Among crystals that contain copper, one crystal with the wanted mean nearest-neighbour distance

Among 13 crystals that contain copper, a crystal is sought whose mean nearest-neighbour distance is 2.5659 Å, within 0.0300 Å. Each candidate is calculated in turn with PET-OMat-S, using UPET 0.3.1.

The following table lists the mean atomic mass of each candidate, which is already known.

```
candidate     structure  mean atomic mass (u)
Cu2NCl             P3m1                  44.1
Cu5Au3Sn8            Pm                 116.1
NiCuIrRu           Pmm2                 103.9
InCuSe2            Ima2                  84.1
CuAgPd2         Heusler                  96.1
MgCdCu4Sn2S8      P-42m                  55.3
CuAgAs2Te2       Pmn2_1                  96.1
ZrInCuBi         P4/nmm                 119.6
Fe2Cu2SbAs         P4mm                  72.6
CaV4CuO12           P-1                  27.7
Al6CuRh           P-6m2                  41.0
NbCu          CsCl type                  78.2
In3Cu2Ag2Sn        Pmm2                 100.8
```

Earlier results for crystals that contain copper show that those with a higher mean atomic mass mostly have a larger mean nearest-neighbour distance. This guides the choice of candidates.

1. The search begins with NbCu. Its mean nearest-neighbour distance is calculated as 2.7116 Å.
2. This is too high, so a crystal with a lower mean atomic mass is taken next: Fe2Cu2SbAs, whose mean atomic mass is 72.6 u. It gives 2.5570 Å.

This matches the target of 2.5659 Å within the tolerance, so the search is complete.